### Screening crystals of three elements for a target minimum direct gap

We look among 15 crystals of three elements for one with a minimum direct gap of 4.27 eV, within 0.10 eV. The minimum direct gap is calculated for one candidate at a time, with WC in SIESTA 5.4.2. Before these calculations, all structures had been relaxed with r2SCAN. For each candidate, the known mean atomic mass is given below.

```
candidate                  mean atomic mass (u)
InAgO2 (R-3m)                                64
GaIn3P4 (R3m)                                67
Al5BN6 (P3m1)                                19
CsHgF3 (cubic perovskite)                    78
LaSc3Se6 (Imm2)                              75
AlIn4P5 (I-4m2)                              64
SrMg2As2 (P-3m1)                             57
PbTiO3 (Amm2)                                61
MgTiO3 (P4mm)                                24
YAlO3 (R-3c)                                 33
Zr3HfO8 (C2/m)                               48
ScGaO3 (R-3c)                                33
Hf2N2O (C2/m)                                80
LaLuO3 (P3m1)                                72
YScO3 (R-3c)                                 36
```

The choice follows a trend from earlier results for crystals of three elements: where the mean atomic mass is higher, the minimum direct gap is mostly smaller.

We start with AlIn4P5. It gives 1.00 eV. Below the target, the search moves to a lower mean atomic mass and takes Al5BN6 (19 u). This gives 4.30 eV. This crystal is the one sought, and the search stops.